Among 13 crystals that contain hafnium, we search for a formation energy of -0.493 eV/atom, with a tolerance of 0.090 eV/atom. The formation energy is calculated for one candidate after another, with PBEsol in VASP. Earlier calculations give the mean nearest-neighbour distance for each candidate. They are listed in the table below.

```
candidate       structure  mean nearest-neighbour distance (Å)
Hf2TiMoN4          I4/mmm                                 2.16
Zr7HfS4                Cm                                 2.61
Hf2Ta3C5           I4/mmm                                 2.22
Sr2HfRuO6            C2/m                                 2.10
HfIn2Cu2SnO8         Imm2                                 2.04
HfPt2TeSe5             Cm                                 2.54
HfTa3C4              C2/m                                 2.23
MgHfO3               P4mm                                 2.01
HfCrCN                 Cm                                 2.13
HfTi2Si3             Cmmm                                 2.62
HfMoC                P3m1                                 2.17
Sc3ZrHf4Si4Ge4         Cm                                 2.61
Hf2TiC2N             I4mm                                 2.21
```

I used a trend from earlier results for crystals that contain hafnium. In these, a larger mean nearest-neighbour distance mostly comes with a higher formation energy.

1. First we calculate Sc3ZrHf4Si4Ge4. It gives -0.855 eV/atom.
2. The value is too low, so the next crystal needs a larger mean nearest-neighbour distance. We try HfTi2Si3 (2.62 Å) and get -0.568 eV/atom.

The value is close enough to -0.493 eV/atom. This crystal is the answer.